A search over pressure for a chosen change in volume per atom of ScGa3N4 (P-6m2)

This search concerned the pressure needed for ScGa3N4 (P-6m2) to reach a change in volume per atom of -3.17 %, within 0.20 %. The change in volume per atom was calculated with PET-OMat-S, using UPET. Only the settings 1.5, 3, 4.5 and 6 GPa were available for the runs.

A first run was made at 6 GPa and gave -3.53 %. At the outermost setting the value was too low. This left the settings on one side only, and of these 4.5 GPa was taken next. It gave -2.72 %. The target of -3.17 % lay between the results for 4.5 GPa and 6 GPa, which were neighbouring settings, but neither result was within the tolerance. The closer of the two was 6 GPa, with -3.53 %. A straight line between the two results reached the target at about 5.3 GPa.